# Search over biaxial strain in the (001) plane for a target mean nearest-neighbour distance in HfO2 (P2_1/c)

Sought here is the biaxial strain in the (001) plane that gives HfO2 (P2_1/c) a mean nearest-neighbour distance of 2.0421 Å within 0.0020 Å. The values come from r2SCAN in VASP 6.6.1. At settings other than -2.25, -1.5, -0.75 and 0 %, no runs can be done.

First run: -0.75 %, giving 2.0541 Å.

It is known that stretching a crystal usually moves its atoms apart. With the current value too high, that points to -2.25 %, and the run there gives 2.0322 Å.

Drawing a straight line through the last two points puts the target near -1.57 %, so -1.5 % comes next and gives 2.0429 Å.

This falls within the tolerance, so the search for 2.0421 Å ends with three runs.

Run log, in chronological order:

```
strain (%),mean nearest-neighbour distance (Å)
-0.75,2.0541
-2.25,2.0322
-1.5,2.0429
```